## Selecting among crystals that contain tin by their effective hole masses

The aim is to find, among 11 crystals that contain tin, one with an effective hole mass of 1.35 mₑ to within 0.07 mₑ. I compute the effective hole mass for one candidate at a time using r2SCAN in VASP. The table gives the band gap of every candidate, as obtained in earlier calculations.

| candidate | structure | band gap (eV) |
|---|---|---|
| CuSi2SnO6 | C2/c | 0.501 |
| Si5Sn | Imm2 | 0.504 |
| Li2CdSnS4 | Pmn2_1 | 2.497 |
| Ti2SnPbO6 | Amm2 | 1.855 |
| HfSnO4 | P-42_1m | 3.352 |
| Mg4GeSnO8 | P2/m | 3.934 |
| Si14Ge4SnC | P1 | 0.536 |
| Hf2SnO6 | P-3m1 | 3.263 |
| Ge2SnO6 | C2/c | 3.044 |
| Ge3SnO8 | C2/m | 2.036 |
| SrSnO3 | P6_3mc | 3.010 |

I guide the selection by a trend seen in earlier results for crystals that contain tin: a larger band gap mostly comes with a larger effective hole mass.

SrSnO3 is calculated first and gives 2.01 mₑ.

The value lies above the target, so I select Ge3SnO8, with a smaller band gap of 2.036 eV. I find 1.35 mₑ.

This crystal is the one sought, as its value is close enough to 1.35 mₑ to meet the tolerance.